Here the question is which of 11 crystals of space group I-4 gives a maximum zone-centre phonon frequency without LO shift of 556 cm⁻¹. A deviation of 20 cm⁻¹ is allowed. The maximum zone-centre phonon frequency without LO shift is calculated candidate by candidate, using SevenNet-0 in SevenNet 0.13.0.

The table below shows the mean nearest-neighbour distance for each candidate. These values come from earlier calculations.

```
candidate  mean nearest-neighbour distance (Å)
Si9Sn                                   2.3834
Cd4SiGeO8                               1.8669
K2BaGeO4                                2.1254
HfSi2GeO8                               1.7271
HfZn4SiO8                               1.8510
BeMoO4                                  1.6534
ZnAgAsO4                                1.8640
Hf2SiGeO8                               1.7976
GaPO4                                   1.5953
ZrHfSn2O8                               2.0347
Sm2NbVO8                                1.9200
```

The choice is guided by earlier results. In crystals of space group I-4, the mean nearest-neighbour distance and the maximum zone-centre phonon frequency without LO shift mostly move in opposite directions. A larger mean nearest-neighbour distance points to a lower maximum zone-centre phonon frequency without LO shift.

The first calculation is for HfZn4SiO8. It gives a maximum zone-centre phonon frequency without LO shift of 813 cm⁻¹. That is too high. So the next crystal should have a larger mean nearest-neighbour distance. The choice is K2BaGeO4, with a mean nearest-neighbour distance of 2.1254 Å. It gives 681 cm⁻¹. The result is above the target. A crystal with a larger mean nearest-neighbour distance is needed. Si9Sn has a mean nearest-neighbour distance of 2.3834 Å, and it gives 415 cm⁻¹. The search ends here without a match. The results so far and the guiding rule place the wanted mean nearest-neighbour distance between 2.1254 Å and 2.3834 Å. No untried candidate falls in that range. The closest result came from K2BaGeO4, with 681 cm⁻¹.